For AlBiS3 (R3c), the pressure is sought at which the electronic permittivity equals 10.85 to within 0.01. Each run uses PBEsol in the unnamed plane-wave code. The available settings are limited to 0, 0.5, 1 and 1.5 GPa.

We start at 0 GPa, which gives 10.74. The first run sat at the limit of the available settings and fell short of the target. The next run, with 0.5 GPa, gives 10.80.

A linear estimate from the last two runs places the target near 0.92 GPa. The closest setting that can be run is 1 GPa, and it gives 10.86. At 1 GPa, with 10.86, the result lies within the tolerance, and the search ends after three runs.